This memo describes a search for the strain along [0001] under uniaxial stress at which LiCoO2 (R-3m) has a mean nearest-neighbour distance of 1.9880 Å, with a tolerance of 0.0005 Å. The calculations use SevenNet-0 in SevenNet. Only the following settings can be evaluated: 0, +1.5, +3 and +4.5 %.

A first calculation at +4.5 % yields 1.9910 Å.
The value so far is too high. Since stretching a crystal usually moves its atoms apart, the next run uses +1.5 %, which gives 1.9845 Å.
Using a linear estimate from the last two runs, the target lies at about +3.1 %. The nearest available setting, +3 %, gives 1.9877 Å.
This satisfies the tolerance, and the search is concluded.

The table below lists each run described above, in the order performed.

```
strain (%)  mean nearest-neighbour distance (Å)
4.5                                      1.9910
1.5                                      1.9845
3                                        1.9877
```